We want the strain along [110] under uniaxial stress at which ZnGa2O4 (spinel) has a volume per atom of 10.545 Å³, to within 0.008 Å³. The runs below use SevenNet-0+D3(BJ) in SevenNet. Only the settings -1.5, 0, +1.5 and +3 % can be used here, so any value in between has to be judged from these runs.

A first calculation at 0 % returns 10.605 Å³.

The current value is too high, and stretching a crystal usually gives it more volume. This points to -1.5 % as the next setting. The run gives 10.549 Å³. This falls inside the tolerance, so no further runs are needed. In total the search took two runs.